Using PET-MAD-S 1.6+D3(BJ) in UPET 0.3.1, we search for the pressure at which the c-axis lattice thermal conductivity at 300 K of Al2O3 (R-3c) equals 59.55 W/(m K) to within 1.00 W/(m K). The calculations, however, can be carried out only at 0, 5, 10, 15 and 20 GPa, so any answer has to come from among these settings.

Our first run is made at 0 GPa and returns 37.54 W/(m K). A value that is too low at an end of the range tells us which way to go, since settings exist on one side only. The next step is 10 GPa, and this run gives 51.26 W/(m K). If we draw a straight line through the last two results, it meets the target at roughly 16.0 GPa. We therefore run at 15 GPa, the closest setting available, and obtain 58.95 W/(m K). The result therefore lies close enough to the target of 59.55 W/(m K), and we stop after three runs.